At which thickness of a film with (11-20) faces does the mean nearest-neighbour distance of MoP (WC type) come to 2.4228 Å, within 0.0010 Å? We find out with PBE in GPAW. Only a fixed set of settings is available: 4.9, 8.1, 11.3 and 14.6 Å.

The first run, at 4.9 Å, gives 2.4137 Å.

With the first run placed at the extreme end of the range and its result too low, the search could only move in one direction. 11.3 Å was therefore tried next, giving 2.4308 Å.

The target falls between the runs at 4.9 Å and 11.3 Å. We test 8.1 Å in between. The result is 2.4227 Å.

This meets the target of 2.4228 Å. The search ends.